Using VASP 6.6.1 with optB88-vdW, I determine which of 11 crystals of space group C2/m has a band gap of 0.63 eV, to within 0.10 eV, by calculating one candidate after another. The crystal structures were relaxed beforehand with PBE+D3(BJ). Known beforehand is the mean atomic mass of each candidate, as listed here:

```
candidate,mean atomic mass (u)
PtSnS4,73.7
Y4TeSeO4,62.6
LiGaCl4,36.4
VPtSe4,93.7
LiBiCl4,59.6
As2S3,49.2
HfTaSe4,112.6
As2Se3,77.4
WMoS4,68.0
As2Te3,106.5
Bi4AsTe4Cl,145.7
```

In earlier results for crystals of space group C2/m, the ones with a higher mean atomic mass have mostly shown a smaller band gap. This guides which candidate I try next.

For the first candidate, HfTaSe4, the result is 0.00 eV. The value is below the target. I move to VPtSe4, whose mean atomic mass is lower (93.7 u), and obtain 0.00 eV. With the result below the target, I go to a lower mean atomic mass and calculate PtSnS4 (73.7 u). It gives 0.56 eV. That matches the target of 0.63 eV within the tolerance, and I stop after three runs.